Identification of a crystal with a given band gap among films that contain oxygen

The question is which of 13 films that contain oxygen has a band gap of 1.3 eV, within 0.1 eV. The band gap is calculated for one candidate at a time with PBEsol in GPAW.

The mean nearest-neighbour distance of each candidate is known from earlier calculations and is listed in the following table.

| candidate | crystal structure | film | mean nearest-neighbour distance (Å) |
|---|---|---|---|
| YVO4(110) | I4_1/amd | 10.1 Å | 1.80 |
| GeSnO4(010) | – | 7 Å, O at the surface | 1.88 |
| Al2O3(100) | C2/m | 17.2 Å | 1.80 |
| Y2TeO6(10-11) | R-3 | 4.9 Å | 1.97 |
| MgGeO3(10-11) | R-3 | 8.2 Å | 1.87 |
| SiO2(100) | Pna2_1 | 5.1 Å | 1.63 |
| HfSnO4(010) | – | 10 Å, O at the surface | 2.02 |
| CsO2(001) | I4/mmm | 7.1 Å | 1.82 |
| Al4SiO8(001) | C2/m | 14.8 Å | 1.78 |
| Y2TeO2(100) | I4/mmm | 3.9 Å | 2.27 |
| SnO2(100) | rutile | 4.8 Å | 2.01 |
| LaSO(110) | Cmce | 10.7 Å | 2.21 |
| LaTaSi2O8(100) | I-4m2 | 3.4 Å | 1.74 |

The selection relies on a trend found earlier for films that contain oxygen: a larger mean nearest-neighbour distance mostly accompanies a smaller band gap.

Y2TeO6(10-11) is calculated first and gives 2.9 eV. The value lies above the target. Choosing a larger mean nearest-neighbour distance, the next candidate is LaSO(110) at 2.21 Å, giving 1.7 eV. Too high a result calls for a larger mean nearest-neighbour distance. The candidate Y2TeO2(100), at 2.27 Å, gives 1.3 eV. The crystal sought has thereby been found, after three runs in total.